## Setting the share of K replaced by Rb to obtain a given effective electron mass for KNbO3 (R3m)

Calculations with LDA in VASP 6.6.1 locate the share of K replaced by Rb at which the effective electron mass of KNbO3 (R3m) comes to 1.317 mₑ, accepting a deviation of 0.020 mₑ. All crystal structures are relaxed beforehand with HSE06. We compute this quantity only at 0, 33.3, 66.7 and 100 %.

The search begins at 33.3 %, which yields 0.973 mₑ. This lies below the target, and one point cannot show how the value changes, so a second run follows at 66.7 %. It gives 1.163 mₑ.

A straight line through the last two runs reaches the target at about 94 %. The nearest available setting, 100 %, gives 1.329 mₑ. This run satisfies the tolerance and completes the search.